## Target band gap of Al2AsP (P3m1): determination of the required strain along [0001] under uniaxial stress

The strain along [0001] under uniaxial stress at which the band gap of Al2AsP (P3m1) reaches 1.436 eV within 0.008 eV is sought. It is determined by PBEsol calculations with VASP. Only -3, -2, -1 and 0 % are supported as settings for new runs.

Starting at 0 %, the result is 1.598 eV. The opening run at the outermost setting gave too high a value. The search was accordingly continued on the only side left, with -2 %, for which 1.540 eV was obtained.

The last step went the right way but not far enough, so -3 % is tried next. It gives 1.432 eV. This result lies within the tolerance of the target value, so no further runs were made.

All runs described above are listed below in the order in which they were made.

| strain (%) | band gap (eV) |
|---|---|
| 0 | 1.598 |
| -2 | 1.540 |
| -3 | 1.432 |